**Looking for the right electron affinity among films that contain aluminium**

The search is for one of 9 films that contain aluminium with an electron affinity of 2.5 eV, give or take 0.1 eV. Each candidate is calculated in turn with rev-vdW-DF2 in VASP. The structures themselves were not relaxed in these calculations. That step had been done earlier with PBEsol.

From previous calculations, the candidates have these values of band gap:

```
candidate,crystal structure,film,band gap (eV)
AlInO3(11-20),R3c,10.3 Å,1.847
ScAlInN3(11-20),P3m1,9.4 Å,0.396
AlInSbP(11-20),R3m,10.5 Å,0.332
ScAlN2(11-20),R-3m,9.1 Å,0.913
GaAlN2(11-20),P3m1,9.4 Å,2.275
Al2O3(0001),R-3c,4.3 Å,3.196
AlGa2As3(100),Imm2,10.1 Å,0.744
Al4C3(11-20),R-3m,6.7 Å,1.409
YAl2N3(110),Cmc2_1,15.0 Å,1.895
```

The choice is guided by a pattern seen earlier in films that contain aluminium. Those whose band gap is larger mostly have a smaller electron affinity.

We start with AlInSbP(11-20), which comes out at 4.5 eV. The value lies above the target. A crystal with a larger band gap should help, so GaAlN2(11-20) (2.275 eV) is next, giving 3.8 eV. That is too high, so the next pick has a larger band gap: Al2O3(0001), at 3.196 eV. It gives 2.6 eV. So this is the crystal we set out to find, and it took three runs to get there.